Here we search for the biaxial strain in the (001) plane that gives NiPt7 (P2/m) a density of states near the Fermi level of 1.725 states/eV per atom, to within 0.002 states/eV per atom. The calculations are done with PBEsol, using VASP 6.6.1. It helps to know from the start that runs are possible only at -2, -1, 0, +1 and +2 % and at no setting in between.

As a starting point we choose -1 %, and the calculation gives 1.655 states/eV per atom. The value is below the target. With only one result, we do not yet know which direction raises it, so we try +1 % next and get 1.718 states/eV per atom. That step helped, but the target is still ahead. We continue in the same direction to +2 %, which gives 1.724 states/eV per atom. Because this is within the tolerance, the search is finished after three runs.